The task is to find, among 12 films that contain phosphorus, one with a minimum direct gap of 2.3 eV, within 0.1 eV. Candidates are calculated one after another with PBE in VASP 6.6.1. The table below gives the mean nearest-neighbour distance for each candidate, taken from earlier calculations.

| candidate | crystal structure | film | mean nearest-neighbour distance (Å) |
|---|---|---|---|
| AlP(110) | zinc blende | 5.8 Å | 2.3531 |
| Li2ZnCdP2(11-20) | R3m | 6.3 Å | 2.4844 |
| Ga2InSb2P(11-20) | P3m1 | 6.5 Å | 2.5675 |
| Ga2In2AsP3(11-20) | R3m | 4.1 Å | 2.3911 |
| In2AsP(110) | I-42d | 6.4 Å | 2.5899 |
| Al4Bi2SbP(11-20) | P3m1 | 10.8 Å | 2.5883 |
| AlGaInP3(010) | Cm | 8.0 Å | 2.3894 |
| Ga2AsP(100) | – | 8 Å, As at the surface | 2.3762 |
| Ga2InAsP2(100) | Imm2 | 6.1 Å | 2.4203 |
| In3As2P(11-20) | P3m1 | 4.3 Å | 2.5741 |
| Al4GaP5(100) | I-4m2 | 3.9 Å | 2.3014 |
| Al2InP3(010) | Imm2 | 12.0 Å | 2.3917 |

Among films that contain phosphorus, a larger mean nearest-neighbour distance has mostly gone with a smaller minimum direct gap in earlier results. This guides which candidate to try next.

We start with Ga2AsP(100), which gives 1.8 eV.

The result is too low. Going to a smaller mean nearest-neighbour distance leads us to Al4GaP5(100) (mean nearest-neighbour distance 2.3014 Å), with a result of 2.3 eV.

The target is met by Al4GaP5(100), at 2.3 eV.